Aim: the pressure that brings the volume per atom of AlGa2In3P6 (Pm) to 21.82 Å³, within 0.08 Å³. Method: PBEsol in VASP 6.6.1. My calculations are restricted to the settings 0, 1.5, 3 and 6 GPa, so I cannot evaluate any value in between.

Run 1 is at 0 GPa. It gives 22.65 Å³. So far the value is too high. It is known that pressure lowers the volume per atom. I therefore choose 1.5 GPa as the next setting and obtain 22.23 Å³. Drawing a straight line through the last two runs puts the target at roughly 3.0 GPa. I take 3 GPa, the nearest available, and get 21.84 Å³. This is within the tolerance, so I stop here.